### Which biaxial strain in the (001) plane gives the wanted density for Ba2HfTiO6 (P4mm)

Target: a density of 7.05 g/cm³ for Ba2HfTiO6 (P4mm), within 0.03 g/cm³. I vary the biaxial strain in the (001) plane and calculate with PBEsol, using VASP 6.6.1. I can only run the calculation at -3, -1.5, 0, +1.5 and +3 %.

Starting point 0 %. Result: 7.28 g/cm³.

So far the result is too high. I know that stretching a crystal usually lowers its density. That points to +1.5 %, and there I got 7.14 g/cm³.

Drawing a straight line through the last two results, I expect the target at about +2.5 %. At +3 %, the nearest setting, the result is 7.00 g/cm³.

The search ends without a match. +1.5 % and +3 % are neighbouring settings whose results bracket 7.05 g/cm³, yet both miss the tolerance. I keep +3 % as the closest, at 7.00 g/cm³. Interpolating linearly, 7.05 g/cm³ would be reached at about +2.5 %.